# Looking for the right minimum direct gap among crystals that contain carbon

Which of 8 crystals that contain carbon has a minimum direct gap of 6.394 eV, within 0.200 eV? We calculate the minimum direct gap with LDA in ABINIT 10.8.3, one candidate at a time. The following table gives the known mean atomic mass for each candidate.

\begin{tabular}{lrr}
\hline
candidate & structure & mean atomic mass (u) \\
\hline
AlCuC2O6 & R-3 & 21.05 \\
SnC & wurtzite & 65.36 \\
CO2 & P6\_422 & 14.67 \\
SiC & wurtzite & 20.05 \\
SiC & Imm2 & 20.05 \\
AlAgC2O6 & R-3 & 25.49 \\
CO2 & P6\_222 & 14.67 \\
BaCO3 & Pnma & 39.47 \\
\hline
\end{tabular}

Earlier results for crystals that contain carbon show that those with a higher mean atomic mass mostly have a smaller minimum direct gap. We use this to guide the choice. Starting with AlCuC2O6, we get a minimum direct gap of 1.259 eV. The value is too low, so we choose CO2 (P6_422), which has a lower mean atomic mass of 14.67 u. The calculation gives 6.417 eV. This lies within the tolerance of the target, so we have found our crystal.